The task: find the biaxial strain in the (110) plane that gives ZnCu (CsCl type) a Fermi velocity of 13.201 ×10⁵ m/s, within 0.020 ×10⁵ m/s. We use WC in Elk 10.4.9. A relaxation with r2SCAN precedes these calculations and supplies the structures. Only the settings -3.6, -2.4, -1.2 and 0 % are available for a run, and the search stays within them.

Starting at 0 %, we find 12.888 ×10⁵ m/s. The search starts at the end of the available range, but the value there is too low. As a result, every remaining candidate lies on one side, and -1.2 % comes next. It yields 12.942 ×10⁵ m/s.

The direction is right, the step too small. At -3.6 %, further along, we obtain 13.197 ×10⁵ m/s. That is close enough to the target of 13.201 ×10⁵ m/s, and the search ends here.